The biaxial strain in its plane at which the electron affinity of CdI2 (single layer) comes to 3.940 eV, within 0.007 eV, is sought. Calculations were performed with LDA in CP2K. No settings other than -2, -1, 0, +1 and +2 % were considered in the calculations.

A first run is made at +1 %. It gives 4.041 eV. The result lies above the target. To find the direction, a second run is performed at 0 %, which yields 4.006 eV. By a linear estimate from the last two runs, the target lies at about −1.9 %. The run is made at the nearest available setting, −2 %, and gives 3.939 eV. The deviation from the target is within the tolerance. The search was therefore closed.